Searching among crystals of two elements for a crystal with a chosen density

Calculations at the rSCAN level in VASP are used here to find, one by one, which of 11 crystals of two elements has a density of 6.984 g/cm³, within 0.400 g/cm³.

The table gives the known mean atomic mass of every candidate.

| candidate | structure | mean atomic mass (u) |
|---|---|---|
| YMg | CsCl type | 56.6 |
| GaAg2 | P-62m | 95.2 |
| Zr3O | R-3c | 72.4 |
| IrMo | P-3m1 | 144.1 |
| LaIn6 | P4/nbm | 118.3 |
| CoTc | P4/mmm | 78.0 |
| NbW2 | I4/mmm | 153.5 |
| TiB | Cmcm | 29.3 |
| VMo | CsCl type | 73.4 |
| IrSe2 | rutile | 116.7 |
| ZnTe | wurtzite | 96.5 |

Guiding the choice is a rule from earlier results for crystals of two elements: a higher mean atomic mass mostly comes with a higher density.

1. Starting with VMo, the calculation gives 8.547 g/cm³.
2. Since the result is above the target, YMg is chosen next for its lower mean atomic mass of 56.6 u. Its result is 3.405 g/cm³.
3. From the last two results, a straight line points to a mean atomic mass of about 68.3 u. Closest to that is Zr3O, with 72.4 u, which gives 6.704 g/cm³.

That matches 6.984 g/cm³ closely enough, so the search stops after three runs.